### Identification of a crystal with a prescribed electron affinity among single layers

Calculations with PBEsol in PySCF are performed on one candidate at a time to find which of 13 single layers has an electron affinity of 4.707 eV, within 0.100 eV. The calculations were carried out on structures that had already been relaxed with PBE.

The band gap of each candidate, known from earlier calculations, is listed in the following table.

| candidate | band gap (eV) |
|---|---|
| Pb3Br4Cl2 | 2.8 |
| ScBiTeSe2 | 0.8 |
| Al3BN4 | 3.1 |
| GeO2 | 3.0 |
| Mo3Se2S4 | 1.6 |
| WMoTe4 | 1.1 |
| ZnCdBr4 | 3.3 |
| AlBN2 | 3.9 |
| GaN | 2.1 |
| TiSnS4 | 0.0 |
| BiSbTeSe2 | 0.7 |
| BiSb3Te4Se2 | 0.6 |
| Si2Se3S | 2.7 |

For single layers, it is known from earlier results that the electron affinity is mostly smaller where the band gap is larger. This relation served as a guide in the search. The search is begun with AlBN2, giving 1.539 eV. This result is too low, so a crystal with a smaller band gap is taken next: WMoTe4, with a band gap of 1.1 eV. It gives 2.969 eV. To raise the result, a crystal with a smaller band gap is selected: BiSb3Te4Se2 (0.6 eV). Its calculation yields 4.583 eV. The value is too low, and TiSnS4, having a smaller band gap of 0.0 eV, is therefore examined. It gives 6.653 eV. No further crystal was identified. From the results obtained so far and the rule used to guide the search, the desired crystal is expected to have a band gap between 0.0 eV and 0.6 eV, yet none of the remaining candidates falls in this interval. The closest value was found for BiSb3Te4Se2, at 4.583 eV.